Among 10 crystals that contain aluminium, a crystal with a minimum direct gap of 1.76 eV is sought, with a tolerance of 0.10 eV. Each candidate is calculated in turn, using PW91 in PySCF 2.15.1. Each crystal structure had first been relaxed using PBEsol. For all candidates, the mean atomic mass is known in advance. It is listed in the following table.

| candidate | structure | mean atomic mass (u) |
|---|---|---|
| Al3GaSb4 | P-43m | 79.7 |
| Sc2AlN3 | P-3m1 | 26.5 |
| Al6Sb3As2P | Cm | 59.0 |
| AlP | zinc blende | 29.0 |
| BaAl2SnO6 | R32 | 40.6 |
| BaTiAl2O6 | R32 | 33.5 |
| ScAl2GaN4 | P-42m | 28.1 |
| AlGaSbP | Pmm2 | 62.4 |
| Al2SbAs | P3m1 | 62.7 |
| Al2O3 | R-3c | 20.4 |

Within crystals that contain aluminium, earlier results show a trend. Those whose mean atomic mass is higher mostly have a minimum direct gap that is smaller. This trend guides which candidate is taken next. The search starts with Al2O3, which gives 6.13 eV. The result is above the target. The next candidate, AlGaSbP, has a higher mean atomic mass of 62.4 u and gives 0.39 eV. A straight line through the last two points indicates a mean atomic mass of about 52.4 u, and Al6Sb3As2P, whose mean atomic mass of 59.0 u is the nearest among the rest, returns 0.46 eV. Being below the target, this calls for a candidate with a lower mean atomic mass. BaAl2SnO6, at 40.6 u, gives 0.42 eV. Contrary to expectation, BaAl2SnO6 lies further from the target. This shows that the mean atomic mass alone does not decide the outcome. A result that is too low calls for a lower mean atomic mass. The candidate Sc2AlN3 has 26.5 u. It yields 1.83 eV. The target was 1.76 eV, and this result lies within the tolerance. This crystal is therefore the one that was sought.